## Worked solution: a target surface energy among films with (11-20) faces

Here I look among 13 films with (11-20) faces for one with a surface energy of 2.3 J/m² within 0.1 J/m², calculating each candidate in turn with PET-OMAD-S in UPET. I start from the mean nearest-neighbour distances found in earlier calculations, listed here for each candidate.

```
candidate       crystal structure   film  mean nearest-neighbour distance (Å)
AlInP2(11-20)                 R3m  4.1 Å                                2.354
GaP(11-20)                   R-3m  5.8 Å                                2.261
GaInAs2(11-20)                R3m  6.3 Å                                2.513
ZnCuSe2(11-20)                R3m  5.8 Å                                2.338
TaNbCN(11-20)                P3m1  4.5 Å                                2.043
CdSnO3(11-20)                 R-3  8.2 Å                                2.067
Zr3HfN4(11-20)              P-6m2  4.7 Å                                2.091
GaAl3N4(11-20)               P3m1  7.8 Å                                1.852
WP(11-20)                 WC type  8.0 Å                                2.416
ZrMoN2(11-20)               P-6m2  7.3 Å                                2.098
GaBSb2(11-20)                 R3m  4.0 Å                                2.297
AgPtBi2(11-20)              P-3m1  8.9 Å                                2.753
WSiC2(11-20)                 P3m1  6.2 Å                                1.879
```

Earlier results for films with (11-20) faces show that those with a larger mean nearest-neighbour distance mostly have a lower surface energy. I use this to choose the next candidate.

First I calculate GaBSb2(11-20): 0.5 J/m². To bring the value up I need a smaller mean nearest-neighbour distance, so I calculate GaAl3N4(11-20) (1.852 Å) and find 2.2 J/m². With this I have found the crystal for the target of 2.3 J/m² after two runs.